## The mean nearest-neighbour distance of GeTe (R3m) as a function of pressure

For GeTe (R3m) I wanted the pressure at which the mean nearest-neighbour distance reaches 2.860 Å, within 0.001 Å. I searched for it with PBE calculations in CP2K 2026.2. The settings are limited to 0, 1, 2, 3 and 4 GPa, so any run has to use one of them.

At 0 GPa, the first run gave 2.862 Å. The value so far is too high. Since pressure usually brings the atoms closer together, I moved to 2 GPa, which gave 2.850 Å. The runs at 0 GPa and 2 GPa bracket the target. I tried 1 GPa, in between, and got 2.856 Å. This search ended without a match. 0 GPa and 1 GPa are next to each other among the available settings, and their results enclose 2.860 Å, yet both fall outside the tolerance. I record 0 GPa as the closest, with 2.862 Å. Interpolating linearly between them puts the target at about 0.3 GPa.